Finding the biaxial strain in the (001) plane at which SnSiO4 (Cmmm) has a desired minimum direct gap

This study addressed the biaxial strain in the (001) plane required for a minimum direct gap of 3.362 eV in SnSiO4 (Cmmm), within 0.020 eV. The minimum direct gap was calculated with HSE06 using PySCF. The calculations were carried out on structures relaxed with PBEsol. Only the settings 0, +0.8, +1.6 and +2.4 % were available for the calculations.

A first calculation was performed at 0 % and yielded 3.737 eV.

With the first result too high at an end of the available range, all remaining candidates lay on a single side. +0.8 % was tried next and gave 3.598 eV.

A straight line through the last two runs reached the target at about +2.16 %. The nearest available setting, +2.4 %, gave 3.351 eV.

This met the target of 3.362 eV within the tolerance, completing the search after three runs.